Among 9 crystals that contain bismuth, the search looks for one whose effective electron mass comes to 0.50 mₑ, give or take 0.02 mₑ, calculating candidates one by one with PBE in the unnamed code.

For every candidate, the band gap is known from previous calculations, as the following table shows.

```
candidate   structure  band gap (eV)
BiF3            Fm-3m          3.955
SrBiSbO6         P312          1.611
YScAlBiO6          R3          2.650
TaPb2BiO6        Amm2          1.903
InAg3Bi2O6       C2/m          1.510
AgBiO2           R-3m          0.940
ScBiSeO2         Cmcm          0.952
ScAlGaBiO6         R3          3.072
Sc2AlBiO6          R3          2.593
```

For crystals that contain bismuth, previous calculations show that those with a larger band gap usually also have a larger effective electron mass, and the search makes use of this trend.

1. The first candidate is ScAlGaBiO6, and its effective electron mass comes out at 0.81 mₑ.
2. The value lies above the target. A smaller band gap is needed, and TaPb2BiO6, with 1.903 eV, gives 0.61 mₑ.
3. Drawing a straight line through the two latest results suggests a band gap of roughly 1.260 eV. The nearest remaining candidate is InAg3Bi2O6, at 1.510 eV, which yields 0.50 mₑ.

The result sits close enough to the target to settle the matter, and the search ends with this crystal after three runs.